For LaSO (Cmce) I look for the thickness of a film with (110) faces that brings the minimum direct gap to 2.528 eV within 0.020 eV. The runs are r2SCAN calculations done in VASP 6.6.1. Only the settings 5.4, 8, 10.7 and 13.4 Å are open to calculation.

The first run, at 10.7 Å, gives 2.314 eV.

That is too low, and one run does not show which way to go, so I make a second run at 5.4 Å. It gives 2.523 eV. This meets the target of 2.528 eV within the tolerance, so no further run is needed.